The search is for a crystal among 12 crystals that contain bromine whose effective hole mass is 2.23 mₑ, within 0.09 mₑ. Candidates are calculated one at a time with r2SCAN+D3(BJ) in GPAW.

For each candidate the minimum direct gap is already known from earlier work of this kind and appears in the table that follows.

| candidate | structure | minimum direct gap (eV) |
|---|---|---|
| BrF3 | Cmc2_1 | 2.891 |
| HgBr | I4/mmm | 2.883 |
| CsGeI2Br | P4/mmm | 0.491 |
| CsPbI2Br | P4/mmm | 1.625 |
| NbSeSBr2 | C2/m | 1.232 |
| HBr | Cmc2_1 | 5.252 |
| Be4I5Br3 | P1 | 4.910 |
| CuBr | zinc blende | 0.903 |
| CsSnI2Br | P4/mmm | 0.358 |
| SnPBr | P3m1 | 1.371 |
| K2CaH2Br2 | P4/mmm | 4.044 |
| CsPbBr3 | cubic perovskite | 1.896 |

Previous results for crystals that contain bromine show minimum direct gap and effective hole mass rising mostly together, those with a larger minimum direct gap having a larger effective hole mass. This guides the selection. For Be4I5Br3, the first candidate, the calculated effective hole mass is 2.96 mₑ. Since the value is too high, K2CaH2Br2 is chosen next for its smaller minimum direct gap of 4.044 eV. It yields 2.25 mₑ. With this result the search is complete after two runs, and this crystal is the one sought.